## Searching crystals of space group Amm2 that contain phosphorus for a target minimum direct gap

Which of 12 crystals of space group Amm2 that contain phosphorus reaches a minimum direct gap of 1.718 eV, to within 0.040 eV? Candidates are calculated in turn with r2SCAN+rVV10 in VASP. The table below lists the formation energy of every candidate, taken from earlier calculations.

| candidate | formation energy (eV/atom) |
|---|---|
| AlB2PN2 | -0.5782 |
| AlB5P3N3 | -0.2029 |
| Al2B4P3N3 | -0.3981 |
| InB2PN2 | -0.0834 |
| InB5P3N3 | 0.0511 |
| Ga2PN | -0.0511 |
| Al4AsP3 | -0.6939 |
| GaB5P3N3 | -0.1519 |
| GaB2As2P | 0.2743 |
| In4AsP3 | -0.3457 |
| Al2PN | -0.5908 |
| GaB2PN2 | -0.3356 |

Within crystals of space group Amm2 that contain phosphorus, those with a higher formation energy have mostly shown a smaller minimum direct gap in earlier results, and the selection follows this rule.

The first candidate is Al2B4P3N3, with a minimum direct gap of 1.550 eV.

Since the result falls short of the target, the next choice is AlB2PN2, whose formation energy of -0.5782 eV/atom is lower. It yields 1.169 eV.

With AlB2PN2, the result moved the wrong way, a sign that the formation energy does not determine everything. The search proceeds nonetheless. A value that is too low calls for a lower formation energy, so Al4AsP3, whose formation energy is -0.6939 eV/atom, is calculated next, giving 1.720 eV.

This crystal is the one sought, which ends the search after three runs.